A density of 7.48 g/cm³, within 0.01 g/cm³, was sought for Ba2BiSbO6 (R-3) by varying the biaxial strain in the (0001) plane. All runs were performed with r2SCAN in VASP. Results can be obtained at -1, -0.5, 0, +0.5 and +1 %, and at no other settings.

The calculation at 0 %, the first of the series, gave 7.40 g/cm³.

The result up to this point was too low. This, together with the fact that stretching a crystal usually lowers its density, led to -0.5 % being calculated next, and 7.44 g/cm³ was obtained.

According to a straight line through the two latest results, the target lies at about -1.00 %. At -1 %, the nearest possible setting, 7.48 g/cm³ was obtained.

This result is within the tolerance, so the search was concluded.